At which share of Se replaced by Te does the lattice parameter a of Bi2SeO2 (I4/mmm) come to 3.897 Å, within 0.001 Å? I settle this with PBEsol calculations in the unnamed code. My calculations are restricted to the settings 0, 7.69, 12.5 and 20 %, so I cannot evaluate any value in between.

My first calculation is at 12.5 %, with a result of 3.886 Å. The result falls short of the target. To see which way to move, I make a second run at 20 %, which gives 3.897 Å. The result lies within the tolerance. I end the search after two runs.